To find which of 16 crystals of two elements reached a density of 1.648 g/cm³, within 0.300 g/cm³, candidates were calculated singly with PBE in VASP 6.6.1.

The known mean atomic mass of the candidates is shown in the following table.

```json
[
  {"candidate": "SnTe3 (I4mm)", "mean atomic mass (u)": 125},
  {"candidate": "Tl2B (I4/mcm)", "mean atomic mass (u)": 140},
  {"candidate": "ZnTl (WC type)", "mean atomic mass (u)": 135},
  {"candidate": "Li2Sc (P6/mmm)", "mean atomic mass (u)": 20},
  {"candidate": "Si3F (P4/mmm)", "mean atomic mass (u)": 26},
  {"candidate": "Sr2Sc (cubic Laves)", "mean atomic mass (u)": 73},
  {"candidate": "Bi2Te3 (P-3m1)", "mean atomic mass (u)": 160},
  {"candidate": "BaBe3 (Fm-3m)", "mean atomic mass (u)": 41},
  {"candidate": "Cu3F2 (P-3m1)", "mean atomic mass (u)": 46},
  {"candidate": "LiBi2 (P-6m2)", "mean atomic mass (u)": 142},
  {"candidate": "Na2N (P-3m1)", "mean atomic mass (u)": 20},
  {"candidate": "Si3Sn4 (Cmmm)", "mean atomic mass (u)": 80},
  {"candidate": "BiS (R-3m)", "mean atomic mass (u)": 121},
  {"candidate": "SbS3 (ReO3 type)", "mean atomic mass (u)": 54},
  {"candidate": "BiTe (P4mm)", "mean atomic mass (u)": 168},
  {"candidate": "SiC (Ibam)", "mean atomic mass (u)": 20}
]
```

The choice of candidates drew on a pattern seen earlier in crystals of two elements: where the mean atomic mass was higher, the density was mostly higher as well.

First came Sr2Sc, and its density turned out to be 2.868 g/cm³. That was too high, so the next candidate had a lower mean atomic mass: SbS3, with 54 u. It gave 2.796 g/cm³. Too high, and the search moved to a lower mean atomic mass, choosing Si3F (26 u), which gave 3.040 g/cm³. The value for Si3F ended up further from the target, so the mean atomic mass evidently did not settle everything. The search proceeded. Since the value was above the target, Li2Sc was tried next, with a lower mean atomic mass of 20 u. The result was 1.690 g/cm³. This crystal met the target, and the search ended there.